We sought which of 9 crystals of four elements has a maximum zone-centre phonon frequency without LO shift of 348 cm⁻¹, within 20 cm⁻¹, calculating the maximum zone-centre phonon frequency without LO shift one candidate at a time with MACE-MPA-0 in MACE 0.3.16.

For each candidate, the table below gives the mean nearest-neighbour distance obtained in earlier calculations.

| candidate | structure | mean nearest-neighbour distance (Å) |
|---|---|---|
| Li2TaNbO6 | R3 | 1.9462 |
| BaSrSb4O12 | P2/m | 2.0895 |
| Al4Ni2PtIr | Pmm2 | 2.5149 |
| KAlGeO4 | P31c | 1.9384 |
| TiAlRhIr | P4mm | 2.6214 |
| Ti4FeNiIr2 | R-3m | 2.6282 |
| Ge4TeSeS2 | C2/m | 2.7279 |
| Mg4SiGe3N8 | P1 | 1.8923 |
| Ti3NbCN3 | Cm | 2.1081 |

Since earlier results for crystals of four elements show that a larger mean nearest-neighbour distance mostly goes with a lower maximum zone-centre phonon frequency without LO shift, the candidates are chosen with this in mind. We began with Ti3NbCN3, whose maximum zone-centre phonon frequency without LO shift comes out as 637 cm⁻¹. With the result above the target, we turned to Al4Ni2PtIr, whose mean nearest-neighbour distance of 2.5149 Å is larger, and found 330 cm⁻¹. As this value agrees with 348 cm⁻¹ within the tolerance, this is the crystal sought, and the search ends here.